The question is at which biaxial strain in the (001) plane the minimum direct gap of Zn6Al3GaO12 (Cm) reaches 1.52 eV, within 0.01 eV. Calculations with AM05 in SIESTA are used to answer it. Structural relaxation was carried out separately, with r2SCAN, before the present calculations. No settings other than -1, 0, +1 and +2 % could be computed in this series.

The initial run at 0 % returned 1.70 eV. As the value is too high and the direction is not yet known, a second point was calculated at -1 %. The result was 1.73 eV.

The last step went in the wrong direction. The next run was made on the other side, at +2 %, and gave 1.52 eV. The result agrees with the target of 1.52 eV within the tolerance, so no further runs are needed. The search took three runs.